Control of the electron affinity of PtS2 (CdI2 type) by number of layers

Using Quantum ESPRESSO with LDA, we search for the number of layers that brings the electron affinity of PtS2 (CdI2 type) to 5.033 eV within 0.020 eV. Structures were relaxed beforehand with PBE+D3(BJ). The accessible settings are restricted to 1, 2, 3 and 4 layers.

At 4 layers, the result is 5.187 eV. The opening run at an extreme setting came out too high, which leaves settings on one side only. At 2 layers, the value is 5.026 eV. This is within tolerance, and the search ends.